The question was at which pressure the volume per atom of PbSe (rock salt) would reach 27.61 Å³, within 0.10 Å³, and we answered it with r2SCAN calculations in VASP. Only the settings 0, 1, 2 and 4 GPa are admissible for the calculations.

Our first try was at 0 GPa, which came out at 29.48 Å³. At this point the value was too high. We knew that pressure lowers the volume per atom, so we moved to 2 GPa, which gave 28.45 Å³.

Joining the last two results with a straight line pointed to about 3.6 GPa for the target. The run at 4 GPa, the nearest available setting, gave 27.58 Å³. That fell inside the tolerance, and we were done after three runs.